### Choosing the pressure for a wanted band gap of HgH6C2 (P2_1/c)

The band gap of HgH6C2 (P2_1/c) should come to 6.512 eV, within 0.020 eV. Runs with DD-r2SCANH in the unnamed plane-wave code search for the pressure that gives it. The structures were relaxed beforehand with HSE06+D3, a different method. Settings are limited to 0, 0.5, 1 and 2 GPa.

The search starts at 0 GPa, which gives 6.908 eV. Because the first run already sits at the end of the available range and its result is too high, the search continues on the one remaining side with 0.5 GPa, which yields 6.795 eV. A straight line through the two latest runs hits the target at about 1.75 GPa. At 2 GPa, the nearest available setting, the result is 6.500 eV. This is within tolerance of the target, so the search ends.

The table lists every run from this page in the order it was made.

```
pressure (GPa)  band gap (eV)
0                       6.908
0.5                     6.795
2                       6.500
```